**Finding the biaxial strain in the (001) plane that gives WMo3Te4Se4 (Pm) a wanted density**

We want the density of WMo3Te4Se4 (Pm) to come to 7.72 g/cm³, within 0.01 g/cm³, by changing the biaxial strain in the (001) plane. Calculations with rev-vdW-DF2 in VASP show when it does. The choice is limited to 0, +0.75, +1.5 and +2.25 %, the only settings at which runs can be made.

The search begins at 0 %, which gives 7.81 g/cm³. So far the result is too high. We know that stretching a crystal usually lowers its density, so we move to +1.5 % and get 7.64 g/cm³. A linear estimate from the last two runs points to about +0.79 %, so we run at +0.75 %, the closest setting, and get 7.73 g/cm³. That is close enough to 7.72 g/cm³, so we stop.